This page records a search for the pressure at which the volume per atom of LaCd (CsCl type) comes to 28.2 Å³, with a tolerance of 0.1 Å³. All runs use PBEsol in VASP. Only the settings 0, 1, 2 and 3 GPa are available for runs.

We start at 0 GPa, which gives 28.7 Å³. So far the result is too high, and we know that pressure lowers the volume per atom. That points to 1 GPa as the next setting. It gives 28.2 Å³. That is close enough to the target of 28.2 Å³, and the search stops after two runs.